Task: find the pressure at which the lattice parameter c of GeSiC2 (P3m1) reaches 20.63 Å, within 0.01 Å. Each trial is an MS0 calculation in VASP 6.6.1. Runs can only be set up at the following settings: 0, 2, 4 and 8 GPa.

The search begins at 2 GPa, which gives 20.57 Å.

So far the result is too low, and it is known that pressure usually shortens the lattice parameters. The search therefore continues with 0 GPa and obtains 20.63 Å. With this, the result is within the tolerance and we stop after two runs.